## Searching among crystals of space group P4/mmm for a given volume per atom

Worked exercise: from a list of 9 crystals of space group P4/mmm, identify one with a volume per atom of 14.102 Å³, give or take 0.600 Å³. The calculations use LDA in GPAW and are done one by one. Each candidate's mean atomic mass is available in advance, and the values are set out below.

```
candidate  mean atomic mass (u)
Al2NiOs                    75.7
ZrNbC2                     52.0
Sr2NbPbO6                  57.1
ZrHfB2                     72.8
CoNi                       58.8
Sr6SnPbO2                  88.4
WMoSi4                     65.4
NaBi                      116.0
Al2CuIr                    77.4
```

Previous results for crystals of space group P4/mmm suggest that a higher mean atomic mass generally accompanies a larger volume per atom. The choice of candidate is guided by this.

The search opens with Sr6SnPbO2, which gives 25.664 Å³.

The result is above the target. The next candidate should have a lower mean atomic mass, and ZrNbC2, at 52.0 u, gives 11.523 Å³.

A linear estimate from the last two results points to a mean atomic mass of roughly 58.6 u. Among those not yet tried, CoNi lies nearest with 58.8 u, and we obtain 10.075 Å³.

This result for CoNi runs against the rule of thumb, showing that other things besides the mean atomic mass matter. The search continues. To bring the value up, we move to ZrHfB2, whose mean atomic mass of 72.8 u is higher. Its result is 13.735 Å³.

ZrHfB2 meets the target with 13.735 Å³, after four runs.